The aim is to find the pressure at which BaZrN2 (P4/nmm) has a lattice parameter c of 8.3459 Å (tolerance 0.0200 Å). Calculations were run with PET-OMat-S in UPET. The available settings are limited to 0, 4, 8, 12 and 16 GPa.

The first run, at 0 GPa, gives 8.5007 Å. The current value is too high, and pressure usually shortens the lattice parameters. The search therefore continued with 4 GPa, which produced 8.3516 Å. This meets the target within the tolerance, and the search finished after two runs.